# Finding the biaxial strain in the (111) plane that gives AlRu (CsCl type) a chosen density

The question is this. At which biaxial strain in the (111) plane does the density of AlRu (CsCl type) reach 7.741 g/cm³, within 0.008 g/cm³? We answer it with calculations using PBE in CP2K. Runs can only be made at -0.5, 0, +0.5 and +1 %.

The search begins at 0 %, and this run gives 7.847 g/cm³.

Here the result is too high. Since stretching a crystal usually lowers its density, we can tell where to look rather than guess. The next run uses +0.5 %, and it yields 7.794 g/cm³.

A straight line through the last two runs reaches the target at about +1.00 %. The nearest available setting is +1 %, which gives 7.740 g/cm³.

That value is near enough to the target, so we stop after three runs.